Which of the crystals of space group P2/m has the wanted formation energy

I was looking for one among 14 crystals of space group P2/m with a formation energy of −2.63 eV/atom, to within 0.10 eV/atom. Each candidate was calculated in turn in VASP 6.6.1 using PBE.

For each candidate, the mean nearest-neighbour distance from earlier calculations is shown in the table.

```
candidate	mean nearest-neighbour distance (Å)
Ta3NbO8	2.0195
Zn3Ga3Pt4	2.5440
Y6ScInN8	2.3963
ZrHfNb2O8	2.1740
Ti3VO8	1.9464
BaZrAl4Ge4	2.6313
TaVC2	2.1185
Al5Co2Ru3	2.5264
CoNiRu2Si8	2.3374
Si5Sn	2.4070
Al3WN4	2.0484
HfTi3O8	1.9895
SiSn3O8	1.9586
ZrW3O8	1.9969
```

I relied on a trend seen in earlier results for crystals of space group P2/m: a larger mean nearest-neighbour distance mostly came with a higher formation energy.

My first pick was Si5Sn, with a result of 0.09 eV/atom. The result was above the target, so the next candidate needed a smaller mean nearest-neighbour distance. I chose Ti3VO8 (1.9464 Å), which gave −2.85 eV/atom. The last two points, on a straight line, pointed to a mean nearest-neighbour distance of about 1.9809 Å. Among the remaining crystals, HfTi3O8 with 1.9895 Å was closest. It gave −3.14 eV/atom. The step to HfTi3O8 led away from the target, against expectation, so the mean nearest-neighbour distance did not tell the whole story. The search continued. Since the value was too low, I went for TaVC2, with a larger mean nearest-neighbour distance of 2.1185 Å. It came out at −0.54 eV/atom. A straight line through the last two results put the target at a mean nearest-neighbour distance of about 2.0148 Å. Of the crystals left, Ta3NbO8 came nearest (2.0195 Å), and it gave −2.59 eV/atom. Since that was close enough to −2.63 eV/atom, this crystal was the one sought.